**Candidates for a given minimum direct gap among crystals of space group Pmn2_1**

Among 10 crystals of space group Pmn2_1, a crystal with a minimum direct gap of 3.6 eV, within 0.1 eV, is sought. Candidates are calculated one after the other with PBE0@PBE in GPAW 26.7.0. Relaxation of the crystal structures was carried out earlier with r2SCAN. The mean atomic mass of each candidate is already known and is listed below.

```
candidate  mean atomic mass (u)
InHO2                      37.0
Cd2TeSe                   107.8
GaAlAs2                    61.6
ZnAg2SnS4                  66.0
ZnCdTe2                   108.2
WSnO5                      54.6
Ga2SeS                     62.6
AlInAs2                    72.9
AlSbAs2                    74.6
TaNbO5                     50.6
```

The selection is guided by a trend seen in earlier results for crystals of space group Pmn2_1: where the mean atomic mass is higher, the minimum direct gap is mostly smaller. A first calculation was made for GaAlAs2, giving 2.7 eV. To bring the result up, a candidate with a lower mean atomic mass is needed. The next calculation is for InHO2, with a mean atomic mass of 37.0 u, and gives 4.2 eV. Drawing a straight line through the last two results gives a mean atomic mass of about 46.8 u for the target. Among those left, TaNbO5 (50.6 u) is nearest, and it yielded 5.5 eV. With TaNbO5, the result moved in the wrong direction, contrary to the rule of thumb. The mean atomic mass alone is evidently not decisive, and the search was carried on. Since the result was too high, WSnO5 was chosen next for its higher mean atomic mass of 54.6 u. A value of 3.7 eV was obtained. With this result, the crystal sought is identified, and the search is stopped.